A target work function among films with (010) faces

Aim: among 12 films with (010) faces, find one with a work function of 5.06 eV, within 0.03 eV. Candidates are calculated one by one with PBE in GPAW.

The mean nearest-neighbour distance of every candidate is already known from earlier calculations. The values are these.

| candidate | crystal structure | film | mean nearest-neighbour distance (Å) |
|---|---|---|---|
| Ca2GeSn(010) | Amm2 | 7.1 Å | 2.906 |
| CrFeTe2(010) | Imm2 | 5.7 Å | 2.605 |
| TaNbAsP(010) | Imm2 | 5.1 Å | 2.520 |
| Al7Cu(010) | Cmmm | 5.8 Å | 2.675 |
| TiGa6W(010) | C2/m | 5.7 Å | 2.674 |
| Ni2SiGe(010) | Pmc2_1 | 17.2 Å | 2.309 |
| TiTaSi4(010) | P2_1/m | 5.4 Å | 2.493 |
| Lu2Al2InAs(010) | Amm2 | 6.3 Å | 2.832 |
| GaAlSb2(010) | Cm | 8.2 Å | 2.770 |
| CuPtSn2(010) | Pnnm | 7.1 Å | 2.650 |
| TaWO4(010) | Cmmm | 3.6 Å | 1.979 |
| BaPSe3(010) | P2_1/c | 16.3 Å | 2.438 |

Earlier results for films with (010) faces show that those with a larger mean nearest-neighbour distance mostly have a smaller work function. This guides the choice here, though the rule is drawn from films with (010) faces only.

Ni2SiGe(010) is calculated first and gives 4.33 eV. The result falls short. Choosing a smaller mean nearest-neighbour distance leads to TaWO4(010) (1.979 Å), which gives 5.06 eV. That result meets the target of 5.06 eV, and the search stops after two runs.